For GeSn (zinc blende), we look for the biaxial strain in the (001) plane that brings the in-plane stress to -0.437 GPa, within 0.090 GPa. Each run uses MACE-MPA-0 in MACE 0.3.16. The runs are limited to -1.6, -0.8, +0.8 and +1.6 %, and nothing in between.

Running first at +0.8 %, we get 0.452 GPa. Right now we are too high. Here the physics helps: more stretching needs more tensile stress. That points us to -1.6 %, which gives -1.020 GPa. The linear estimate from the last two runs puts the target at about -0.65 %. So we go to -0.8 %, the nearest setting we have, which gives -0.492 GPa. We are within the tolerance now, so we can stop. In total it takes three runs.

Below, the runs appear in the order we made them, each one as described above.

```
strain (%)  in-plane stress (GPa)
0.8                         0.452
-1.6                       -1.020
-0.8                       -0.492
```